Progress on finding the biaxial strain in the (100) plane that gives TiO2 (Pnma) the wanted volume per atom

At what biaxial strain in the (100) plane does the volume per atom of TiO2 (Pnma) come to 11.32 Å³, within 0.03 Å³? To answer this, we ran calculations with r2SCAN in the unnamed code at a sequence of settings. The set of settings we were able to run comprises -1.2, 0, +1.2 and +2.4 % and nothing else.

The search opened with a run at -1.2 %, which gave 11.18 Å³. Since stretching a crystal usually gives it more volume, and the value found so far was too low, the search shifted to +1.2 %, where the result was 11.50 Å³. A straight line through the last two runs reaches the target at about -0.1 %. The nearest available setting is 0 %, and the run there gave 11.33 Å³. This lies within the tolerance, so the search ended here after three runs.